Using the unnamed code and r2SCAN, we sought the biaxial strain in the (11-20) plane at which the volume per atom of SiC (P3m1) comes to 10.902 Å³, with a tolerance of 0.040 Å³. Runs are available only at -1.5, 0, +1.5 and +3 %.

First result: 10.334 Å³, at 0 %. So far the result is too low, and stretching a crystal usually gives it more volume. The search therefore moves to +1.5 %, with 10.604 Å³.

A straight line through the last two runs reaches the target near +3.2 %. The nearest available setting, +3 %, gives 10.885 Å³. The target, 10.902 Å³, is met within tolerance, and the search ends.

The full sequence of runs is given below.

```
strain (%)	volume per atom (Å³)
0	10.334
1.5	10.604
3	10.885
```